This entry seeks a crystal with an electron affinity of 3.949 eV, within 0.100 eV, among 15 films with (11-20) faces. Each candidate is calculated in turn with r2SCAN, using VASP. Before these calculations, the structures were relaxed with PBE.

Earlier calculations give the band gap of every candidate, as set out in the following table.

| candidate | crystal structure | film | band gap (eV) |
|---|---|---|---|
| In5As3P2(11-20) | R3m | 8.6 Å | 1.25 |
| B2SbP(11-20) | P3m1 | 8.7 Å | 0.49 |
| Sn3Te2Se(11-20) | P-3m1 | 4.5 Å | 1.19 |
| AlAs(11-20) | wurtzite | 10.1 Å | 1.91 |
| GaAlSb2(11-20) | P3m1 | 6.6 Å | 0.66 |
| Sc2CS(11-20) | P3m1 | 5.7 Å | 1.29 |
| Al2GaSb3(11-20) | P3m1 | 8.8 Å | 0.97 |
| Cd5Te4S(11-20) | R3m | 4.6 Å | 2.35 |
| Ga2AsN(11-20) | P3m1 | 7.3 Å | 0.76 |
| GaInTe2(11-20) | R-3m | 8.6 Å | 0.33 |
| AlN(11-20) | wurtzite | 4.7 Å | 2.49 |
| ZnCd2SeS2(11-20) | P3m1 | 8.3 Å | 2.10 |
| Pb2PF(11-20) | R-3m | 8.3 Å | 0.66 |
| KYS2(11-20) | R-3m | 4.1 Å | 3.56 |
| Li2NbBiO6(11-20) | R-3 | 10.5 Å | 1.06 |

The choice is guided by earlier results for films with (11-20) faces, in which a larger band gap is mostly accompanied by a smaller electron affinity.

The search begins with GaInTe2(11-20), which gives 4.878 eV.

The result exceeds the target. The next candidate is therefore Sn3Te2Se(11-20), whose band gap is larger at 1.19 eV, and it yields 3.703 eV.

Linear estimation from the last two results points to a band gap near 1.01 eV. Al2GaSb3(11-20), whose band gap is 0.97 eV, is the closest left, and it gives 4.017 eV.

The result falls within the tolerance of the target, so this is the crystal being sought.